SiSn (Imm2): adjusting the biaxial strain in the (001) plane to reach a given volume per atom

Our question concerns SiSn (Imm2): what biaxial strain in the (001) plane brings its volume per atom to 27.513 Å³, give or take 0.040 Å³? To find out, we run MACE-MPA-0 calculations in MACE 0.3.16. You are limited to the settings -1.2, 0, +1.2 and +2.4 %, and no runs can be made at values in between.

As a starting point we take 0 %, and the result is 27.266 Å³. Our current result is too low, and we know that stretching a crystal usually gives it more volume. This tells us which side of the range to search, and the next run, with +1.2 %, gives 27.539 Å³. That is close enough to the target of 27.513 Å³, and the search stops after two runs. Interpolated between the runs, the setting for exactly 27.513 Å³ comes out at around +1.09 %.